The aim is a lattice parameter a of 6.019 Å (tolerance 0.010 Å) for InP (zinc blende), to be reached by varying the share of P replaced by As. Calculations use PBE+D3(BJ) in CP2K. Only the settings 0, 25, 50, 75 and 100 % are admissible for the calculations.

At 0 %, the initial calculation yields 5.909 Å. The opening run at the edge of the range produced a value that is too low. With one side excluded, the search continues at 50 %, which yields 6.017 Å. This value falls inside the tolerance, which concludes the search.